Finding the strain along [110] under uniaxial stress that gives HfCo2Si (P4/mmm) the wanted transverse strain

We looked for the strain along [110] under uniaxial stress at which the transverse strain of HfCo2Si (P4/mmm) comes to 0.149 %, give or take 0.030 %. All runs were done with PBEsol in VASP 6.6.1. The available runs cover -1, -0.5, +0.5 and +1 %, and nothing in between or beyond.

The search begins at +0.5 %, with a result of -0.161 %.

The value so far is too low. Since a crystal that is stretched in one direction usually shrinks across it, the next setting to try is -1 %, which gives 0.331 %.

The last two points, joined by a straight line, hit the target at about -0.45 %. At -0.5 %, the nearest setting on offer, the result is 0.163 %.

That counts as a match for the target, and the search ends here after three runs.

Here are all the runs described above, in the order they were made.

| strain (%) | transverse strain (%) |
|---|---|
| 0.5 | -0.161 |
| -1 | 0.331 |
| -0.5 | 0.163 |